Choosing a crystal with a set effective electron mass from a group of crystals that contain caesium

This search looked for a crystal among 12 crystals that contain caesium with an effective electron mass of 0.437 mₑ, within 0.010 mₑ. The effective electron mass was computed one candidate at a time, with PBE+D3(BJ) in VASP 6.6.1.

Before the search, the band gap of each candidate was collected from earlier calculations:

| candidate | structure | band gap (eV) |
|---|---|---|
| CsPbICl2 | P4/mmm | 1.500 |
| Cs2NaAlCl6 | Fm-3m | 4.112 |
| Cs2Na2Br2O | I4/mmm | 0.967 |
| CsPbI3 | cubic perovskite | 1.336 |
| CsCdBr3 | cubic perovskite | 0.784 |
| CsPbI2Cl | P4/mmm | 1.392 |
| CsCdBr3 | P6_3/mmc | 2.871 |
| Cs2SnPbBr3Cl3 | Pm | 1.245 |
| CsPbBr2Cl | P4/mmm | 1.534 |
| CsRbCd2Br6 | Fm-3m | 0.796 |
| CsNaF2 | R-3m | 5.623 |
| CsMgBr3 | P6_3/mmc | 4.190 |

For crystals that contain caesium, earlier results had shown that a larger band gap mostly went with a larger effective electron mass. The next candidate was chosen with this in mind.

First, CsPbICl2 was calculated, giving an effective electron mass of 0.178 mₑ. Since the result was below the target, I moved to a larger band gap and took CsNaF2 (5.623 eV). This gave 0.433 mₑ. This identified the crystal that had been sought, so no more candidates were checked.